### Setting the change in volume per atom of Si3Sn2Pb2C3 (R3m) by adjusting the pressure

Using PBEsol as run in CP2K 2026.2, calculations are performed for Si3Sn2Pb2C3 (R3m) at several values of the pressure until its change in volume per atom lies within 0.4 % of -13.6 %. It should be kept in mind that the runs are restricted to the settings 4, 8, 12 and 16 GPa.

As a starting point, a run at 12 GPa yields -11.4 %. This is too high, and a single run does not show which way the setting should move, so a second run is made at 8 GPa. It gives -8.5 %. Drawing a straight line through the last two runs places the target near 15.0 GPa. The closest setting that can be used is 16 GPa, and there the result is -13.9 %. The value now agrees with the target of -13.6 % within the tolerance, and the search is complete after three runs.